How the biaxial strain in the (0001) plane controls the longitudinal speed of sound of ZnBeTeSe (R3m)

The question here is at which biaxial strain in the (0001) plane the longitudinal speed of sound of ZnBeTeSe (R3m) reaches 4.73 km/s, within 0.01 km/s, and we answer it with PBEsol calculations in Quantum ESPRESSO. Keep in mind, though, that runs are possible at -3, -2, -1 and 0 % and nowhere in between.

We start at 0 %, which gives 4.56 km/s. An extreme setting was tried first, and its value is too low. The search therefore moves to the remaining side, starting with −2 %, which yields 4.67 km/s.

The linear estimate from the last two runs is about −3.1 %. We take −3 %, as close as we can get, which gives 4.73 km/s. That is close enough, and with three runs made the search is finished.